# Search over the strain along [110] under uniaxial stress for a target volume per atom in Ba3SrTe4 (Pm-3m)

Calculations with MACE-MPA-0 (MACE) are used to find the strain along [110] under uniaxial stress that brings the volume per atom of Ba3SrTe4 (Pm-3m) to 43.289 Å³, within 0.040 Å³. Calculations are available only at the following settings: -2, -1, 0, +1 and +2 %.

The first setting, 0 %, yields 42.944 Å³. The result so far is too low. Given that stretching a crystal usually gives it more volume, +2 % is chosen next and yields 43.312 Å³.

This meets the target of 43.289 Å³ within tolerance, and the search stops. By interpolation, the setting for a value of exactly 43.289 Å³ is approximately +1.88 %.